**The biaxial strain in the (010) plane that gives GaIn4Sb4P (Cm) a chosen volume per atom**

For GaIn4Sb4P (Cm), the volume per atom depends on biaxial strain in the (010) plane. The aim is a value of 31.90 Å³, within 0.08 Å³. The calculations are done with PET-MAD-S 1.6+D3(BJ) in UPET. The settings at which a calculation may be performed are restricted to -2, -1, 0, +1 and +2 %.

At 0 %, the first run yields 31.15 Å³. So far the result was too low. It is known that stretching a crystal usually gives it more volume. That pointed to +1 % as the next setting. The run gave 31.54 Å³. A linear estimate puts the target near +1.9 %. The nearest setting available is +2 %. There the result is 31.95 Å³. This is within the tolerance. The search ends here.

Below is a summary of all runs. They follow the order in which they were carried out.

```
strain (%),volume per atom (Å³)
0,31.15
1,31.54
2,31.95
```